## Control of the thickness of a hydrogen-capped film with (101) faces to set the minimum direct gap of C (I4/mmm)

For C (I4/mmm), the thickness of a hydrogen-capped film with (101) faces required for a minimum direct gap of 4.29 eV within 0.04 eV is located by successive r2SCAN+D4 runs in VASP. Structural relaxation was performed with LDA before the property calculations. Calculations are available only at the following settings: 4.3, 6.5, 8.6 and 10.8 Å.

At 8.6 Å, the initial calculation yields 3.61 eV.

This is below the target. A second run at 4.3 Å establishes the direction and gives 4.31 eV.

With this result inside the tolerance, the search concludes after two runs.